Which of 12 crystals that contain phosphorus has a formation energy of -0.1280 eV/atom, within 0.0300 eV/atom? The formation energy is calculated for one candidate at a time with PET-OMat-S+D3(BJ) in UPET. The mean atomic mass of each candidate is already known and is listed below.

| candidate | structure | mean atomic mass (u) |
|---|---|---|
| Ga4InAsP4 | I-4 | 59.25 |
| AlB5PN5 | Cm | 15.17 |
| Ga3In2P5 | R3m | 59.37 |
| BaCd2P2 | P-3m1 | 84.82 |
| AlTlAsP | P3m1 | 84.31 |
| Ga4In4Sb4AsP3 | P3m1 | 87.07 |
| Al2InP2N | Imm2 | 40.79 |
| Al3Sb3As5P | P3m1 | 70.98 |
| InCuP2Se6 | P-31c | 71.41 |
| Al2PN | R3m | 24.74 |
| CsZnP | P-6m2 | 76.42 |
| Ti2AlNi2P | R3m | 45.18 |

In earlier results for crystals that contain phosphorus, the formation energy is mostly higher when the mean atomic mass is higher. This is used to choose the next candidate.

For InCuP2Se6, the first candidate, the formation energy comes out as -0.1885 eV/atom. Since the value is below the target, a candidate with a higher mean atomic mass follows: CsZnP, at 76.42 u. Result: -0.3907 eV/atom. The result for CsZnP lies further from the target, although the mean atomic mass suggested otherwise. The search continues with this in mind. To bring the value up, Ga4In4Sb4AsP3 is taken next, with a higher mean atomic mass of 87.07 u. It gives -0.1380 eV/atom. This crystal meets the criterion, so no further candidates are checked.